Tuning the uniaxial stress of SnSb (rock salt) by strain along [001] under uniaxial stress

This search looks for the strain along [001] under uniaxial stress that gives SnSb (rock salt) a uniaxial stress of -0.8 GPa, within 0.1 GPa. All runs use LDA in SIESTA. The available settings are -1, -0.5, +0.5 and +1 %. No others can be run.

Starting point: +1 %. Result: 1.3 GPa.
More stretching needs more tensile stress. The value so far is too high. So -0.5 % is tried next. It gives -0.8 GPa.
This lies within the tolerance. The search ends.